## Screening elemental crystals for a target Young's modulus

Which of 9 elemental crystals has a Young's modulus of 54.8 GPa, within 3.0 GPa, is determined by calculating the Young's modulus of one candidate at a time with PET-MAD-S 1.6 in UPET. The table below lists the volume per atom of each candidate, taken from earlier calculations.

```
candidate	structure	volume per atom (Å³)
Ag	hcp	17.5
Zr	hcp	23.6
Na	bcc	37.6
Pt	fcc	15.4
Re	fcc	14.7
Se	Pm-3m	22.3
Sr	bcc	55.7
Te	P3_221	36.5
Ti	fcc	17.7
```

Earlier results for elemental crystals show that those with a larger volume per atom mostly have a lower Young's modulus. This guides the choice of candidates.

The first candidate is Se, with a calculated Young's modulus of 48.0 GPa.

As the result lies below the target, Ti is chosen next for its smaller volume per atom of 17.7 Å³. It yields 56.2 GPa.

The result agrees with the target of 54.8 GPa within the tolerance, and this crystal is therefore the one that was sought.